Target density of Cu3SeS2 (P-6m2): determination of the biaxial strain in the (0001) plane

At which biaxial strain in the (0001) plane does the density of Cu3SeS2 (P-6m2) reach 5.468 g/cm³, within 0.020 g/cm³? Calculations with PBEsol in VASP 6.6.1 answer this. The choice of setting is restricted to -4.5, -3, -1.5 and 0 %.

The search begins at 0 %, giving 5.338 g/cm³. With the value too low and given that stretching a crystal usually lowers its density, the next run uses -3 %. It gives 5.585 g/cm³.

A linear estimate from the last two runs puts the target near -1.6 %. The closest setting available is -1.5 %, which gives 5.461 g/cm³. The target 5.468 g/cm³ is met within the tolerance, which ends the search after three runs.